The question addressed was which of 14 films with (11-20) faces would have an ionisation energy of 6.256 eV with a tolerance of 0.060 eV. Calculations with PBEsol in GPAW 26.7.0 were performed on one candidate at a time.

The following table records the band gap of the candidates, taken from calculations made earlier.

```
candidate	crystal structure	film	band gap (eV)
Ga2SbAs(11-20)	R3m	10.4 Å	0.5
ZrSiC2(11-20)	R3m	9.9 Å	0.8
AlP(11-20)	wurtzite	11.6 Å	1.7
In2PN(11-20)	R3m	5.7 Å	0.4
Zn2BeS3(11-20)	P3m1	7.3 Å	3.0
MgTiBi2O6(11-20)	R-3	5.6 Å	3.1
CdO(11-20)	wurtzite	7.3 Å	0.7
TlAgSe2(11-20)	R3m	4.3 Å	1.0
In2SbAs(11-20)	R3m	6.7 Å	0.2
Ga3AlAs4(11-20)	P3m1	8.0 Å	1.4
B4PN3(11-20)	P3m1	6.7 Å	0.9
AlGaBi2(11-20)	P3m1	8.9 Å	0.6
SiGe6C(11-20)	P3m1	3.8 Å	0.5
Ga2In2Sb3As(11-20)	–	9 Å, As at the surface	1.0
```

The choice of candidates was guided by earlier results for films with (11-20) faces, in which the ionisation energy was mostly higher where the band gap was larger.

Starting with SiGe6C(11-20), the calculation gave 4.692 eV. To raise the result, a candidate with a larger band gap was selected, namely Zn2BeS3(11-20) (3.0 eV). It gave 6.217 eV. This result identified the crystal that had been sought, after two runs.